The aim is to find, among 11 crystals of two elements, one with a refractive index of 2.933, within 0.040. Candidates are calculated one by one with r2SCAN+D3(BJ) in the unnamed plane-wave code. The band gap of each candidate is known from previous calculations:

```
candidate,structure,band gap (eV)
CaO,rock salt,4.196
SiO2,C222_1,6.400
BP,wurtzite,1.134
SrO,rock salt,3.795
GeO2,Pbcn,2.912
AlP,zinc blende,1.901
SnO2,rutile,1.844
ZrO2,P4_2/mnm,4.149
GeC,P3m1,2.372
Ge3N4,I-43d,2.490
SrO2,Cmcm,3.039
```

Earlier results for crystals of two elements show that those with a larger band gap mostly have a lower refractive index. This guides the choice. The search starts with CaO, which gives 1.879. The result falls short of the target. Next is a crystal with a smaller band gap, BP (1.134 eV), which gives 2.945. This is the crystal sought, and the search ends.